This entry records the search for a crystal, among 10 crystals of 5 elements, with a bulk modulus of 168.53 GPa, within 6.00 GPa. The bulk modulus is calculated with MACE-MPA-0+D3(BJ) in MACE 0.3.16, one candidate at a time. The table below shows the formation energy of each candidate, as obtained in earlier calculations.

```
candidate             formation energy (eV/atom)
Ba2SrZrTi2O9 (P-3m1)                      -3.374
MgAl2Ga2CdO8 (Imm2)                       -2.500
Bi4Sb4TeSe5S6 (Pm)                        -0.377
Na2GaH4ClO4 (P4/nmm)                      -1.646
LiTaNbAgO6 (R3)                           -2.408
Al3Ga3Sb2As3P (P31m)                      -0.298
YAl2CNO (R-3m)                            -1.660
BaCSIN (P2_1/m)                           -1.083
Ba2Sr2ZrHf3O12 (P-1)                      -3.584
Zn2Ag4Si2S5O3 (P1)                        -0.916
```

For crystals of 5 elements, previous results show a tendency for the bulk modulus to be lower where the formation energy is higher. This is used to guide the search.

Calculated first, YAl2CNO gives a bulk modulus of 161.92 GPa.

This lies below the target. With its lower formation energy of -2.408 eV/atom, LiTaNbAgO6 is calculated next and gives 130.32 GPa.

For LiTaNbAgO6 the value moved in the wrong direction. This indicates that the formation energy does not fully determine the result, and the search goes on. With the value too low, Ba2SrZrTi2O9 is chosen next for its lower formation energy of -3.374 eV/atom. The calculation returns 167.47 GPa.

The deviation from the target is within the tolerance, which identifies this crystal as the one sought.